Using VASP with r2SCAN, a series of runs for Au4NCl (I-4m2) was made to locate the pressure that gives a density of 14.0 g/cm³ to within 0.1 g/cm³. At 0, 4, 8 and 16 GPa, and at no other setting, runs could be performed.

The first run, at 0 GPa, gives 12.5 g/cm³. So far the result is too low, and pressure raises the density. The search therefore moves to 8 GPa, where the value is 13.4 g/cm³. From a straight line through the two most recent results, the target should be met at roughly 13.3 GPa. At 16 GPa, the nearest available setting, the result is 14.0 g/cm³. Since this is within the tolerance, no further runs are needed, and the search is complete after three runs.

Listed in the following table, in the order in which they were carried out, are all runs described above.

| pressure (GPa) | density (g/cm³) |
|---|---|
| 0 | 12.5 |
| 8 | 13.4 |
| 16 | 14.0 |